The goal is a formation energy of -3.14 eV/atom, within 0.10 eV/atom, and the candidates are 13 crystals that contain tantalum. Calculations with WC in GPAW are done for one candidate at a time.

The table below lists the mean atomic mass of each candidate, which is already known.

```
candidate,structure,mean atomic mass (u)
TaC,rock salt,96
TaVC2,P4/mmm,64
TaAl5,R32,53
Cs2TaNbO6,P4/mmm,64
ZrTaC,P3m1,95
TaMoC2,P4/mmm,75
Ti2TaC3,P-3m1,52
TaWMo2As4,P-6m2,107
ScTaO4,Cmmm,48
SrTaNO2,P4mm,63
TiTa2CN2,P-6m2,75
LuTaO4,I-4m2,70
TiTaW2,Pmmm,149
```

In earlier results for crystals that contain tantalum, the mean atomic mass and the formation energy mostly rise together, so that a higher mean atomic mass tends to mean a higher formation energy. The candidates are picked with this in mind.

The first candidate is ZrTaC, and its formation energy comes out at -0.61 eV/atom. That is too high. A candidate with a lower mean atomic mass is needed, so ScTaO4 (48 u) comes next and gives -3.21 eV/atom. This crystal meets the requirement, and the search ends here.